### A search among crystals of four elements for a chosen maximum zone-centre phonon frequency without LO shift

My question here is which of 15 crystals of four elements reaches a maximum zone-centre phonon frequency without LO shift of 199.6 cm⁻¹, with a tolerance of 40.0 cm⁻¹. I answered it by calculating candidates one after another with rVV10 in the unnamed plane-wave code.

The following table summarises the mean nearest-neighbour distance of each candidate, taken from calculations carried out earlier.

| candidate | structure | mean nearest-neighbour distance (Å) |
|---|---|---|
| ZrNbTe2S2 | P-6m2 | 2.742 |
| ReWTeS3 | P2_1/m | 2.474 |
| SnBiSbTe4 | R3m | 3.143 |
| GaB2PN2 | Cm | 1.613 |
| GeBi2Te2Se2 | R3m | 2.981 |
| Cr2SiGeTe6 | R3 | 2.597 |
| TaSnSe2S2 | P-3m1 | 2.627 |
| WMoTeS3 | P2_1/m | 2.488 |
| NaHgB2C2 | P-3m1 | 1.988 |
| NiCuH4O4 | P-1 | 1.188 |
| Sn2TeSeS2 | P3m1 | 2.770 |
| SnBiSbS4 | R3m | 2.817 |
| SnBiSbSe4 | R3m | 2.946 |
| PdPtTe4O10 | P-1 | 1.958 |
| In3GeBiTe7 | P3m1 | 3.020 |

To choose among the candidates, I rely on a trend seen in earlier results for crystals of four elements: where the mean nearest-neighbour distance is larger, the maximum zone-centre phonon frequency without LO shift is mostly lower. The first candidate is Cr2SiGeTe6, with a maximum zone-centre phonon frequency without LO shift of 381.4 cm⁻¹. This is too high, so I turned to a crystal with a larger mean nearest-neighbour distance: ZrNbTe2S2, whose mean nearest-neighbour distance is 2.742 Å. It gives 350.0 cm⁻¹. The result is above the target. Moving to a larger mean nearest-neighbour distance, I took SnBiSbS4, at 2.817 Å, which gives 250.2 cm⁻¹. Since the value exceeds the target, the next candidate should have a larger mean nearest-neighbour distance. I chose SnBiSbSe4 (2.946 Å) and obtained 177.5 cm⁻¹. This crystal is the one sought, and four runs were enough to find it.